Finding the strain along [111] under uniaxial stress at which Mg2Si (antifluorite) reaches a target volume per atom

The aim is to find the strain along [111] under uniaxial stress at which Mg2Si (antifluorite) has a volume per atom of 21.535 Å³, to within 0.020 Å³. The runs use vdW-DF-C09 in SIESTA 5.4.2. Only a fixed set of settings can be run here: -1, 0, +1 and +2 %.

The search begins at −1 %, with a result of 21.401 Å³.

So far the result is too low. We know that stretching a crystal usually gives it more volume. That points to 0 %, which gives 21.538 Å³.

That matches 21.535 Å³ within the tolerance, so no more runs are needed.

For exactly 21.535 Å³, interpolation between the runs gives roughly −0.02 %.